## Searching crystals that contain lanthanum for a target minimum direct gap

The search covers 9 crystals that contain lanthanum. The goal is a minimum direct gap of 2.865 eV, within 0.070 eV. One by one, candidates get a PW91 calculation in SIESTA. Before these calculations, the structures had been relaxed with r2SCAN. For each candidate, the table shows its known mean atomic mass.

```
candidate   structure  mean atomic mass (u)
LaYO3            C2/m                 55.16
LaHfNO2    I2_12_12_1                 72.68
La2MgSiO6      P4/mmm                 42.62
La2MgTiO6      P4/mmm                 44.60
LaHfNO2          Imma                 72.68
LaHfNO2          Pmma                 72.68
LaAlO3         I4/mcm                 42.78
La2Ti2O7        Fd-3m                 44.14
La2MgGeO6      P4/mmm                 47.07
```

A rule of thumb guides the next pick. In earlier results for crystals that contain lanthanum, those with a higher mean atomic mass mostly have a smaller minimum direct gap.

First up is La2MgTiO6, with a minimum direct gap of 1.900 eV. That is too low. So the next crystal should have a lower mean atomic mass. We pick La2MgSiO6, with 42.62 u. It gives 3.253 eV. A linear estimate puts the ideal mean atomic mass at about 43.19 u. Among those left, LaAlO3 is nearest with 42.78 u. It gives 3.666 eV. This goes the wrong way. LaAlO3 did not follow the trend, which shows that the mean atomic mass alone does not decide. We continue. To bring the value down, we need a higher mean atomic mass. La2Ti2O7 has 44.14 u and gives 2.893 eV. The result is within the tolerance of the target value. This crystal is the answer.